So here's the problem: for AlBN2 (P3m1), what thickness of a film with (11-20) faces gives a minimum direct gap of 2.31 eV, to within 0.04 eV? We'll work it out with PBEsol calculations in VASP. Runs exist for 4.3, 5.7, 7.1 and 8.6 Å. Those are the only settings we can pick from.

We start at 8.6 Å and get 2.72 eV. So the opening run was at the edge of the range, and it gave too high a value. There is no room to go further out, which means every remaining candidate is on one side. We take 7.1 Å next and get 2.50 eV. We moved in the right direction but fell short, so the next run is further on, at 5.7 Å, giving 2.34 eV. That meets the target: at 5.7 Å we get 2.34 eV, after three runs in total.